We look for the biaxial strain in the (001) plane that brings the in-plane stress of Ti6AlNi (Pm-3) to -1.40 GPa, allowing a tolerance of 0.30 GPa. The calculations use MEAM in LAMMPS. Calculations are available only at -1, -0.5, +0.5 and +1 %, so the answer has to be one of these settings.

A first calculation at +1 % yields 2.82 GPa. +0.5 % is the next choice: the value is too high, and more stretching needs more tensile stress. It yields 1.44 GPa. Fitting a straight line to the last two runs puts the target at about -0.53 %. We take -0.5 %, as close as we can get, and find -1.52 GPa. We have thus reached -1.40 GPa within the tolerance, and the search finishes here.